Using VASP with PBEsol, runs for InNi2 (P6_3/mmc) at different values of pressure are made until the lattice parameter a comes within 0.003 Å of 4.190 Å. Only 0, 2, 4, 6 and 8 GPa are available as settings for the runs.

A first run is made at 0 GPa and gives 4.249 Å. Result too high at this point. It is known that pressure usually shortens the lattice parameters. Following that, 2 GPa was tried and gave 4.233 Å.

From the last two runs, a linear estimate gives roughly 7.4 GPa. The closest setting that can be run is 8 GPa, and it yields 4.190 Å. Close enough to 4.190 Å. Done after three runs.

For reference, here are the runs above in the sequence they were carried out.

```
pressure (GPa)  a (Å)
0               4.249
2               4.233
8               4.190
```